Find the strain along [0001] under uniaxial stress at which BaTiB2O6 (R-3) has a minimum direct gap of 2.63 eV, within 0.01 eV. The runs use PBEsol in VASP. Only the settings 0, +1, +2 and +3 % can be used for runs.

The first run, at +2 %, gives 2.67 eV. Too high. A single run does not tell the direction, so we try +1 % as well and get 2.63 eV. This lies within the tolerance, so the search ends after two runs.